## Tuning the minimum direct gap of Ge (P4_32_12) by thickness of a hydrogen-capped film with (100) faces

At what thickness of a hydrogen-capped film with (100) faces is the minimum direct gap of Ge (P4_32_12) equal to 0.96 eV, within 0.02 eV? We answer with optB88-vdW runs in SIESTA. Before these calculations, the crystal structures were relaxed with r2SCAN. We may compute the crystal at 5.9, 8.9, 11.9 and 14.8 Å and at no other setting.

The first run, at 5.9 Å, gives 1.43 eV. Too high already at the end setting: this leaves only the settings on one side. Trying 11.9 Å next gives 1.06 eV. The last step went the right way but not far enough, so the next run is at 14.8 Å, further on. It gives 0.96 eV. The run at 14.8 Å gives 0.96 eV, close enough to 0.96 eV. That ends the search after three runs.

The runs are listed below in the order in which they were made.

| thickness (Å) | minimum direct gap (eV) |
|---|---|
| 5.9 | 1.43 |
| 11.9 | 1.06 |
| 14.8 | 0.96 |